The target is a band gap of 1.753 eV for AlGa2InP4 (Pm), within 0.020 eV, and the setting to find is the biaxial strain in the (010) plane. The runs used GLLB-SC in GPAW. Structure relaxation was done earlier, with PBE. Runs are possible only at 0, +0.5, +1 and +1.5 %.

Run one, at +1.5 %: 1.714 eV. With the first run at the limit of the range giving a value that was too low, every remaining setting lies on one side of it. Next in line was +0.5 %, which gave 1.874 eV.

The target lies between the results at +0.5 % and +1.5 %, so the next run is at +1 %, between them. It gives 1.797 eV. The search ends without a setting inside the tolerance. +1 % and +1.5 % are neighbours, and 1.753 eV falls between their results, yet both miss it. +1.5 % comes closest with 1.714 eV. Interpolating linearly between the two gives about +1.27 % for 1.753 eV.